Target: a volume per atom of 19.96 Å³ (tolerance 0.04 Å³) for Al3AsP2 (P3m1), to be reached by adjusting the pressure. Method LDA, code GPAW. Only the settings 0, 1, 2 and 4 GPa are available for runs.

The first run, at 0 GPa, gives 20.83 Å³. Because pressure lowers the volume per atom, a value that is too high calls for a move toward 1 GPa. That run gives 20.59 Å³. From the last two runs, a linear estimate gives roughly 3.6 GPa. The closest setting that can be used is 4 GPa. It yields 19.95 Å³. This matches the target within tolerance. Three runs in total.